The question here is which of 9 crystals that contain scandium has an effective hole mass of 2.5 mₑ, within 0.1 mₑ. The effective hole mass is calculated with PBEsol in VASP, one candidate at a time. Earlier calculations provide the minimum direct gap for all candidates. They are collected here.

\begin{tabular}{lrr}
\hline
candidate & structure & minimum direct gap (eV) \\
\hline
SrSc2ZrO6 & P2\_1/c & 3.03 \\
Sr2ScNbO6 & I4/m & 3.09 \\
ScInN2 & P-4m2 & 1.92 \\
CaScGaC2 & P-4m2 & 0.59 \\
ScTaO4 & Pnc2 & 3.57 \\
ScGaO3 & R3m & 2.06 \\
Sc2Al3Ga3N8 & Pm & 2.83 \\
Sc2In2P3F3 & C2 & 0.45 \\
Mg3ScGaO6 & R3m & 2.70 \\
\hline
\end{tabular}

We rely on a trend seen in earlier results for crystals that contain scandium. Those with a larger minimum direct gap mostly have a larger effective hole mass.

We start with Sr2ScNbO6. Its effective hole mass is 2.2 mₑ. Too low. Moving to a larger minimum direct gap, the search takes ScTaO4, at 3.57 eV, which returns 2.5 mₑ. This is the crystal we were looking for, and the search ends here.